### Search for the biaxial strain in the (0001) plane that gives ZnSiN2 (P3m1) a target band gap

The biaxial strain in the (0001) plane is to be found at which ZnSiN2 (P3m1) has a band gap of 0.634 eV, within 0.010 eV. Calculations are done with AM05 in Quantum ESPRESSO. Only the settings -1.2, 0, +1.2 and +2.4 % can be used for runs.

First, -1.2 % is tried, giving 0.814 eV.
The result from the first run, made at one end of the settings, is too high. The search is thus confined to one side, and 0 % follows. The value obtained is 0.731 eV.
The last two runs, joined by a straight line, point to about +1.4 %. At +1.2 %, the nearest available, 0.630 eV is obtained.
The target is reached within the tolerance, and the search is stopped.

All runs described above are listed below in the order in which they were made.

| strain (%) | band gap (eV) |
|---|---|
| -1.2 | 0.814 |
| 0 | 0.731 |
| 1.2 | 0.630 |